# Finding a target effective electron mass among single layers

Among 8 single layers, we look for an effective electron mass of 0.126 mₑ, to within 0.020 mₑ, running r2SCAN in VASP 6.6.1 for one candidate after another. Before the calculations, each structure was relaxed with r2SCAN+rVV10. Earlier calculations give the band gap of each candidate:

\begin{tabular}{lr}
\hline
candidate & band gap (eV) \\
\hline
MoTeSe & 1.38 \\
SnBiSbTe4 & 0.88 \\
NiH2O2 & 1.85 \\
CdH2O2 & 2.88 \\
CrClO & 1.55 \\
Tl2O & 1.19 \\
MoTe4Br & 1.26 \\
WMoO6 & 1.54 \\
\hline
\end{tabular}

Earlier results for single layers show that those with a larger band gap mostly have a larger effective electron mass. This guides the choice.

Starting with CdH2O2 gives 0.453 mₑ. That is too high, so a crystal with a smaller band gap is next: NiH2O2, whose band gap is 1.85 eV. It gives 0.717 mₑ. The result for NiH2O2 moved away from the target, against the rule of thumb, so band gap is not all that counts. The search goes on. With the value too high, SnBiSbTe4 is tried next for its smaller band gap of 0.88 eV. Result: 0.135 mₑ. With a result matching 0.126 mₑ, this crystal is the one looked for. It took three runs.